Solving for thickness of a film with (100) faces: the mean nearest-neighbour distance of Mg3Zn2O5 (C2/m)

At which thickness of a film with (100) faces does the mean nearest-neighbour distance of Mg3Zn2O5 (C2/m) reach 2.01 Å, within 0.01 Å? MACE-MPA-0 calculations in MACE answer this. Runs are possible at 4.3, 8.7, 13 and 17.3 Å, and at no other setting.

The search begins at 13 Å, which gives 2.04 Å. The result lies above the target. To find the direction, we run at 17.3 Å, which yields 2.06 Å. The last step went the wrong way, so we try 4.3 Å, on the other side. It gives 1.91 Å. The target lies between the results at 4.3 Å and 13 Å, so we run at 8.7 Å, between them. It gives 2.01 Å. The result meets the target 2.01 Å within the tolerance, and we stop here after four runs.